This experiment searches 13 crystals that contain oxygen for a band gap of 1.2 eV, allowing 0.2 eV either way. Each candidate is calculated separately with BLYP, using VASP. Lattice and atomic positions were taken from an earlier relaxation carried out with r2SCAN. Known values of the mean atomic mass for the candidates are as follows.

| candidate | structure | mean atomic mass (u) |
|---|---|---|
| YNbO4 | P2/c | 41 |
| Ge2N2O | Cmc2_1 | 38 |
| Hf2VWO8 | Cmmm | 60 |
| TiTaO4 | I4_1md | 49 |
| LaYAl2O6 | I-42m | 38 |
| Ir3WO8 | Immm | 74 |
| Ru3WO8 | Immm | 51 |
| Si3GeN4O2 | P1 | 24 |
| BaHfFe2O6 | P4/mmm | 52 |
| KClO3 | P2_1/m | 25 |
| KNaNb2O6 | R3m | 34 |
| Zn2SnO4 | Imma | 45 |
| LaYAl2O6 | R32 | 38 |

The choice of candidates is guided by a trend seen in earlier results for crystals that contain oxygen: where the mean atomic mass is higher, the band gap is mostly smaller.

We start with TiTaO4. Its band gap comes out as 0.0 eV. Because the last result falls short of the target, YNbO4 is taken next for its lower mean atomic mass of 41 u. Its result is 3.5 eV. The straight line through the two latest results reaches the target at a mean atomic mass near 46 u, so Zn2SnO4, at 45 u the nearest remaining choice, is calculated next. It gives 1.1 eV. This crystal is the one that was looked for, so the search ends here.